Which of the crystals that contain phosphorus has the wanted maximum zone-centre phonon frequency without LO shift?

We search 9 crystals that contain phosphorus for a crystal whose maximum zone-centre phonon frequency without LO shift is 467 cm⁻¹ to within 10 cm⁻¹. Each candidate is calculated separately with r2SCAN, using VASP 6.6.1. The following table collects the volume per atom of the candidates, as obtained in earlier calculations.

\begin{tabular}{lrr}
\hline
candidate & structure & volume per atom (Å³) \\
\hline
TlSiP & R3m & 24.628 \\
Al2SbP & R3m & 24.753 \\
B4PN3 & Amm2 & 7.349 \\
Ca2MgPN & P4/mmm & 18.702 \\
InP & zinc blende & 25.737 \\
AlTlAsP & P3m1 & 24.977 \\
OsP2 & Pnnm & 14.792 \\
Ba3P & P6\_3/mcm & 58.760 \\
In3SbAsP & Cm & 29.584 \\
\hline
\end{tabular}

We can use a trend from earlier results for crystals that contain phosphorus: those with a larger volume per atom mostly show a lower maximum zone-centre phonon frequency without LO shift.

The first candidate is OsP2, and its maximum zone-centre phonon frequency without LO shift comes out as 539 cm⁻¹. The result lies above the target, so we pick Ca2MgPN, whose volume per atom of 18.702 Å³ is larger. Its result is 590 cm⁻¹. Ca2MgPN does not follow the rule of thumb, since its result lies further from the target. So the volume per atom is not all that counts, and the search continues. Because the last result is too high, the next choice is AlTlAsP, a crystal with a larger volume per atom (24.977 Å³). It gives 371 cm⁻¹. We next take TlSiP, whose volume per atom of 24.628 Å³ is closest to the linear estimate of 22.226 Å³ from the last two results. It gives 466 cm⁻¹. This crystal meets the target within the tolerance, and no further candidates need to be checked.